The task is to find the thickness of a film with (0001) faces at which the electron affinity of MgTiO3 (R-3) reaches 1.73 eV, within 0.01 eV. r2SCAN calculations in the unnamed code provide the answer. The setup permits calculations at 4.7, 9.4, 14 and 18.7 Å and at no other settings.

The first run, at 14 Å, gives 1.63 eV.

Too low. Since one point does not fix the direction, a second run at 9.4 Å follows and yields 1.65 eV.

That moves toward the target but falls short, so we continue to 4.7 Å and get 1.73 eV.

That meets the target of 1.73 eV within the tolerance, and the search stops.

The table below lists every run described above, in the order we made them.

| thickness (Å) | electron affinity (eV) |
|---|---|
| 14 | 1.63 |
| 9.4 | 1.65 |
| 4.7 | 1.73 |